# Tuning the minimum direct gap of Al3InN4 (P3m1) by strain along [0001] under uniaxial stress

This search varies the strain along [0001] under uniaxial stress for Al3InN4 (P3m1). The target is a minimum direct gap of 2.436 eV, give or take 0.020 eV. The calculations use LAK in VASP. Structure relaxation was done separately, with PBEsol. The runs are limited to -3.6, -2.4, -1.2 and 0 %.

The first run, at 0 %, gives 2.137 eV. The first run at an extreme setting gave a value that was too low. This leaves settings on one side only. We therefore try -2.4 %. The result is 2.353 eV. A linear estimate from the last two runs points to about -3.3 %. We run at -3.6 %, the closest setting available. The result is 2.443 eV. This is within the tolerance of the target, 2.436 eV. The search ends here, after three runs.

Here are the runs described above, listed in the order made.

| strain (%) | minimum direct gap (eV) |
|---|---|
| 0 | 2.137 |
| -2.4 | 2.353 |
| -3.6 | 2.443 |